My aim is a crystal among 9 crystals that contain silver with an elastic constant C12 of 19.8 GPa, give or take 3.0 GPa. I run PBEsol calculations in VASP 6.6.1 for one candidate after another. Before choosing, I collected the formation energy of each candidate from earlier calculations, as shown in the following table.

| candidate | formation energy (eV/atom) |
|---|---|
| InCuAg2 (P3m1) | 0.11 |
| CsAg2PS4 (I-42m) | -0.47 |
| CoAg2 (fluorite) | 0.78 |
| Ag4BrN (P-43m) | 0.54 |
| Tl2CuAgTe4 (I-4) | -0.07 |
| Cs2YAgCl6 (P4/mmm) | -1.86 |
| Y2CoAgBi2 (R3m) | -0.53 |
| LiAgSe (P4/mmm) | -0.39 |
| Zn2AlAgTe4 (I-42m) | -0.34 |

For crystals that contain silver, the elastic constant C12 is mostly higher where the formation energy is higher, according to earlier results. This guided my choice.

1. I started with Ag4BrN. Its elastic constant C12 comes out as 53.7 GPa.
2. Since the result is too high, I moved to LiAgSe, whose formation energy is lower at -0.39 eV/atom. The result is 18.1 GPa.

This crystal meets the target of 19.8 GPa, and I stopped the search here.